The task is to find, among 8 single layers, one whose ionisation energy equals 5.21 eV to within 0.03 eV. Candidates are calculated one after another with MS2, using GPAW. All structures entered the calculations already relaxed, the relaxation having been done with rev-vdW-DF2.

Earlier calculations provide the band gap of each candidate, as listed below.

| candidate | band gap (eV) |
|---|---|
| GeSnSe2 | 0.84 |
| Pb2TeSe | 0.92 |
| Ge2SeS | 1.44 |
| BP | 1.23 |
| GeSnO2 | 1.77 |
| WSe2 | 1.66 |
| Ge2TeSe | 0.62 |
| Sn2TeSe | 0.38 |

The choice of candidates is guided by a trend seen in earlier results for single layers, in which a larger band gap is mostly accompanied by a higher ionisation energy.

For GeSnO2, the first crystal examined, the result is 5.84 eV. The last result lies above the target, which points to a crystal with a smaller band gap. Ge2SeS, at 1.44 eV, produces 4.75 eV. Linear estimation gives a band gap of about 1.58 eV for the target. Among the candidates left, WSe2 lies nearest at 1.66 eV, and its result is 5.22 eV. With this value close to 5.21 eV, the search has found its crystal after three runs.